Searching films with (10-10) faces for a target surface energy

The aim is to find, among 12 films with (10-10) faces, one whose surface energy is 2.18 J/m² within 0.07 J/m². Candidates are done one at a time, with PET-OMAD-S+D3(BJ) in UPET 0.3.1. The table below gives the mean nearest-neighbour distance of each candidate, taken from earlier calculations.

| candidate | crystal structure | film | mean nearest-neighbour distance (Å) |
|---|---|---|---|
| ZnS(10-10) | wurtzite | 6.6 Å | 2.23 |
| GaAs(10-10) | wurtzite | 13.7 Å | 2.41 |
| InP(10-10) | wurtzite | 10.8 Å | 2.49 |
| AlN(10-10) | wurtzite | 8.1 Å | 1.82 |
| ScGaN2(10-10) | R-3m | 5.4 Å | 1.92 |
| GaAlN2(10-10) | R-3m | 4.3 Å | 1.84 |
| Al6SbAs3P2(10-10) | P31m | 6.0 Å | 2.38 |
| AlGa5N6(10-10) | P31m | 14.3 Å | 1.89 |
| AlInO3(10-10) | P6_3/mmc | 8.5 Å | 1.90 |
| ZnO(10-10) | wurtzite | 8.4 Å | 1.90 |
| SrNiO3(10-10) | P6_3mc | 4.6 Å | 1.98 |
| GaN(10-10) | wurtzite | 8.3 Å | 1.87 |

The candidates are films with (10-10) faces. In earlier results for such crystals, a larger mean nearest-neighbour distance mostly went with a lower surface energy. This rule guides the search. The first calculation, for AlN(10-10), gives 2.72 J/m². The value is too high. So the next pick is SrNiO3(10-10), whose mean nearest-neighbour distance is larger, at 1.98 Å. It gives 0.98 J/m². Joining the last two results with a straight line gives a target mean nearest-neighbour distance of about 1.87 Å. Next is GaN(10-10), the closest left at 1.87 Å. It gives 2.13 J/m². This is the crystal sought. The search took three runs.